Which biaxial strain in the (0001) plane brings the band gap of GaIn2P3 (P3m1) to 0.83 eV, within 0.01 eV? r2SCAN calculations in GPAW 26.7.0 are made at several settings to find out. The crystal structures were relaxed beforehand with PBE. The available settings are limited to -1, 0, +1 and +2 %.

The first run, at 0 %, gives 0.81 eV.

The value is below the target. To find the direction, a second run is made at +1 %, giving 0.74 eV.

The last step went the wrong way, so the next run is on the other side, at -1 %. It gives 0.87 eV.

Settings -1 % and 0 % are neighbours, and the target of 0.83 eV lies between their results. Neither result falls within the tolerance. The closest is 0 %, with 0.81 eV. A linear interpolation between the two reaches the target at about -0.3 %.